# The biaxial strain in the (110) plane required for a given density of GaCuSe2 (I-42d)

The density of GaCuSe2 (I-42d) depends on the biaxial strain in the (110) plane. The setting at which it reaches 5.46 g/cm³, within 0.01 g/cm³, is located here by calculations with HSE06 in VASP. It should be understood that results can be obtained solely at -1.6, -0.8, 0, +0.8 and +1.6 %.

The search begins at -1.6 %, where the value obtained is 5.57 g/cm³.

At this stage the result is too high. It is known that stretching a crystal usually lowers its density, and the search therefore moves to -0.8 %, where the value is 5.51 g/cm³.

A linear estimate from the last two results places the target near -0.13 %. The run is therefore made at 0 %, the closest setting available, and yields 5.46 g/cm³.

The result is thus close enough to the target, and the search is complete after three runs.